At what strain along [0001] under uniaxial stress does the density of Si4Ge5Sn (R3m) reach 4.412 g/cm³, within 0.004 g/cm³? Calculations with PBEsol in VASP 6.6.1 are used to answer this. Calculations are available only at -1.6, -0.8, 0, +0.8 and +1.6 %.

A first calculation at 0 % gives 4.372 g/cm³. The value so far is too low. Since stretching a crystal usually lowers its density, the next setting is -1.6 %, which gives 4.414 g/cm³. This meets the target of 4.412 g/cm³ within the tolerance, and no further runs are needed. An exact value of 4.412 g/cm³ corresponds, by interpolation between the runs, to about -1.524 %.